We wish to determine the share of Al replaced by Ga that brings the lattice parameter c of Al3InO6 (R3) to 13.39 Å, to within 0.02 Å. The calculations are made in VASP 6.6.1 with PBEsol. The available settings are limited to 0, 33.3, 66.7 and 100 %, and the answer must be sought among these.

The first run, at 0 %, gives 13.32 Å. With the first run at an end of the range and its result too low, the remaining candidates lie on one side. 66.7 % is run next and gives 13.64 Å. The runs at 0 % and 66.7 % lie on either side of the target. We therefore choose 33.3 %, which lies between them, and obtain 13.43 Å. The results for 0 % and 33.3 % bracket the target of 13.39 Å, and there is no setting between them. Neither result lies within the tolerance. The best we can report is 33.3 %, which gives 13.43 Å, together with a linear estimate of about 21 % for the setting that would meet the target.